### A screen of point defects in crystals that contain cadmium by change in volume per atom

Here the question is which of 9 point defects in crystals that contain cadmium gives a change in volume per atom of 1.4 %. A deviation of 0.2 % is allowed. The change in volume per atom is calculated candidate by candidate, using PET-OMat-S+D3(BJ) in UPET. The distance to the site's neighbours of every candidate is known from earlier calculations. Here they are.

```
candidate   crystal structure                                                                defect  mean distance to neighbours (Å)
Cd2Hg3Te5                 R3m                                                              16.7% Al                            2.728
CdS                 rock salt                                            Sc-doped, cell of 32 atoms                            2.620
ZnCdSeS                  Pmm2                                             N-doped, cell of 32 atoms                            2.066
MgCd4Te4Se                 Cm                                                              8.33% Sb                            2.731
Cr2CdO4                spinel                                            Al-doped, cell of 28 atoms                            1.852
ZnCdO2                   P3m1  Al-doped, −2.4% biaxial strain in the (0001) plane, cell of 36 atoms                            1.805
CdHgSeS                   R3m                                            Bi-doped, cell of 28 atoms                            2.792
CdCl2                   P-4m2                                            Cu-doped, cell of 24 atoms                            2.275
Zn3CdO4                  P3m1                                                                 25% N                            1.994
```

Earlier results cover point defects in crystals that contain cadmium. In them, the change in volume per atom is mostly larger where the distance to the site's neighbours is larger. This helps decide which candidate to try.

N-doped ZnCdSeS is calculated first. The result is -2.7 %. The value is too low. The next crystal, Bi-doped CdHgSeS, has a larger distance to the site's neighbours: 2.792 Å. It gives 2.1 %. Draw a straight line through the last two results. It reaches the target near a distance to the site's neighbours of 2.686 Å. The closest remaining candidate is Cd2Hg3Te5 with 16.7% Al, with 2.728 Å. Its result is -0.9 %. A linear estimate from the last two results gives a distance to the site's neighbours of about 2.777 Å. MgCd4Te4Se with 8.33% Sb is nearest among those left. Its distance to the site's neighbours is 2.731 Å, and it gives 0.1 %. Consider where the search now stands. Judging by the results and the search rule, the wanted distance to the site's neighbours lies between 2.731 Å and 2.792 Å. Every candidate still untried falls outside this interval. The best result so far is that of Bi-doped CdHgSeS. It reached 2.1 %. The search therefore closes without a match.